The aim was a mean nearest-neighbour distance of 2.429 Å for Fe3Co2Pt (P-3m1), to within 0.001 Å, by adjusting the shear strain between [11-20] and [0001]. The calculations used PBEsol in VASP 6.6.1. It should be said that the calculations are restricted to 0, +1.12, +2.25 and +3.38 %.

At 0 %, the calculation gives 2.435 Å.

With the first run at the end of the available range giving a value that is too high, all remaining settings lie on one side of it. Of these, +1.12 % is tried next and gives 2.431 Å.

Still short of the target, though moving the right way. A run further along, at +3.38 %, gave 2.419 Å.

Since the target is bracketed by +1.12 % and +3.38 %, I tried +2.25 %, which lies between them, and obtained 2.425 Å.

The target of 2.429 Å falls between the results obtained at the neighbouring settings +1.12 % and +2.25 %. Neither is within the tolerance, so no setting is found. The closest result is the one for +1.12 %, namely 2.431 Å. A linear estimate between the two points gives about +1.5 %.